## Finding the pressure that gives ZnAg2SnS4 (I-42m) the density we want

You wanted to know at which pressure ZnAg2SnS4 (I-42m) has a density of 5.06 g/cm³, to within 0.02 g/cm³. I ran PBEsol in Quantum ESPRESSO 7.5 at several settings to find out. Runs are possible at 0, 1.5, 3, 4.5 and 6 GPa and at no setting in between.

The run at 0 GPa came first, with 4.94 g/cm³.

With the current value too low, and given that pressure raises the density, the sensible next step was 1.5 GPa. It produced 5.05 g/cm³. That was close enough, so the search ended after two runs.